**Tuning the volume per atom of Si5Sn2Pb (Pm) by biaxial strain in the (001) plane**

Task: find the biaxial strain in the (001) plane at which the volume per atom of Si5Sn2Pb (Pm) reaches 27.80 Å³, within 0.07 Å³. Calculations with PBE in VASP answer this. Calculations can be set up at 0, +1.2, +2.4 and +3.6 % and at no other settings.

Run 1 is at 0 %: 26.30 Å³.

The current value is too low, and stretching a crystal usually gives it more volume. The search therefore moves to +1.2 %. The result there is 26.79 Å³.

A straight line through the last two runs reaches the target near +3.7 %. The nearest available setting, +3.6 %, gives 27.79 Å³.

The target is met within the tolerance, which ends the search.

For reference, the runs described above are tabulated below in chronological order.

| strain (%) | volume per atom (Å³) |
|---|---|
| 0 | 26.30 |
| 1.2 | 26.79 |
| 3.6 | 27.79 |